Which pressure gives Si2SnC (Pmm2) a lattice parameter b of 4.5029 Å, to within 0.0070 Å? r2SCAN runs in VASP 6.6.1 settle this. The accessible settings are limited to 0, 1.5, 3 and 4.5 GPa.

First run: 0 GPa, giving 4.5988 Å. So far the value is too high, and pressure usually shortens the lattice parameters. Hence the next run uses 1.5 GPa. Result: 4.5405 Å. By a straight line through the last two points, the target lies at about 2.5 GPa. 3 GPa is nearest and gives 4.4991 Å. The target 4.5029 Å is met within the tolerance, and the search ends.